Here the question was which of 11 crystals that contain niobium reaches a longitudinal speed of sound of 7.802 km/s, to within 0.200 km/s. The candidates were done one after another with PET-MAD-S 1.6 in UPET.

What we did know from the start is the mean atomic mass of each crystal:

| candidate | structure | mean atomic mass (u) |
|---|---|---|
| TiNbCN | I-4m2 | 42 |
| Nb4WSi5 | R-3m | 70 |
| LuNb4AgO12 | P-1 | 47 |
| Ta2NbRu3 | P4/mmm | 126 |
| HfNb3N4 | P-6m2 | 64 |
| NbWMo2 | Cmm2 | 117 |
| TiNbSiC | R3m | 45 |
| NbMoCN | P3m1 | 54 |
| Nb2V2CN3 | Cmmm | 43 |
| Ti2NbN3 | Immm | 38 |
| Hf2TiNbC4 | C2/m | 68 |

For crystals that contain niobium, earlier results suggest a trend: the mean atomic mass and the longitudinal speed of sound tend to move in opposite directions, so those with a higher mean atomic mass mostly have a lower longitudinal speed of sound. This guides which one to pick.

1. Starting with TiNbSiC, the calculated longitudinal speed of sound is 7.470 km/s.
2. That is too low, so the next candidate should have a lower mean atomic mass: Ti2NbN3, with a mean atomic mass of 38 u. It gives 8.265 km/s.
3. From a linear estimate based on the last two results, a mean atomic mass of about 42 u is needed. Among the remaining crystals TiNbCN, at 42 u, is nearest to that. It gives 8.378 km/s.
4. The result for TiNbCN moved away from the target, against the rule of thumb, so the mean atomic mass is not all that counts. The search goes on. Being too high, the last result points to a higher mean atomic mass. Nb2V2CN3, with 43 u, is calculated next and gives 7.868 km/s.

This crystal is the answer, since its result is within the tolerance of the target.